Among 9 crystals of space group Amm2 that contain germanium, a crystal with a density of 9.131 g/cm³, within 0.200 g/cm³, was sought. Candidates were calculated one after another with MACE-MPA-0 in MACE.

The search made use of the mean atomic mass, known for every candidate, as listed in the following table.

```
candidate    mean atomic mass (u)
Ti3CoPd2Ge3                 70.36
Ni4Si3Ge                    48.96
Zr3CoPd2Ge3                 84.81
NbWSi3Ge                    72.27
Ti3Pd2PtGe3                 85.49
Ta3CoPd2Ge3                114.72
Hf3CoPd2Ge3                113.90
Ni5PdGe3                    68.64
TiGeO3                      33.70
```

Previous results for crystals of space group Amm2 that contain germanium indicated that the mean atomic mass and the density mostly rose together, with a higher mean atomic mass usually meaning a higher density. This informed the selection. First, Ta3CoPd2Ge3 was calculated, with a result of 12.447 g/cm³. This was too high, so a crystal with a lower mean atomic mass was tried next: NbWSi3Ge, with a mean atomic mass of 72.27 u. It gave 8.388 g/cm³. The last two results, joined by a straight line, pointed to a mean atomic mass of about 80.04 u. The nearest remaining candidate, Zr3CoPd2Ge3 with 84.81 u, gave 8.411 g/cm³. Since the result was too low, the next candidate was chosen with a higher mean atomic mass. This was Ti3Pd2PtGe3 (85.49 u), which gave 8.983 g/cm³. This was the crystal that had been sought, and the search ended there.